The biaxial strain in the (0001) plane is varied until the density of FeNiPt (P3m1) lies within 0.030 g/cm³ of 12.815 g/cm³. The density is obtained with PW91 in VASP. Only the settings -2, -1, 0, +1 and +2 % are available for calculation.

Starting at +2 %, the result is 12.672 g/cm³.

The search has so far given a value that is too low. We used the fact that stretching a crystal usually lowers its density to choose the next setting. That setting is +1 %. The result is 12.828 g/cm³.

This result matches the target of 12.815 g/cm³ within the tolerance. The search ends here, after two runs.

Interpolating between the runs, the exact target of 12.815 g/cm³ lies at about +1.08 %.